## Matching a target elastic constant C13 within crystals of space group R-3

Question: which of 12 crystals of space group R-3 reaches an elastic constant C13 of 48 GPa, within 2 GPa? I compute candidates one by one using PET-OMAD-S in UPET. I start from the formation energies of the candidates, which earlier calculations provide:

| candidate | formation energy (eV/atom) |
|---|---|
| Li2TaNbSe6 | -0.755 |
| SnPb6S7 | -0.538 |
| Mo6SbSe8 | -0.466 |
| CuAg5Sn6 | 0.009 |
| Li6InAuS4 | -0.863 |
| CuAu5Sn6 | -0.180 |
| CuAg3Au2Sn6 | -0.082 |
| Mo6SbTe8 | -0.136 |
| La2WS6 | -1.191 |
| LiW6Se8 | -0.451 |
| AlInSe3 | -0.627 |
| TaNbAl10 | -0.212 |

Among crystals of space group R-3, a higher formation energy has mostly gone with a higher elastic constant C13 in earlier results. This guides which candidate I try next.

First, SnPb6S7: 45 GPa. Since the value falls short, I move to a higher formation energy and choose Mo6SbSe8 (-0.466 eV/atom). The result is 48 GPa. That puts it within the tolerance of the target, so this is the crystal sought, found after two runs.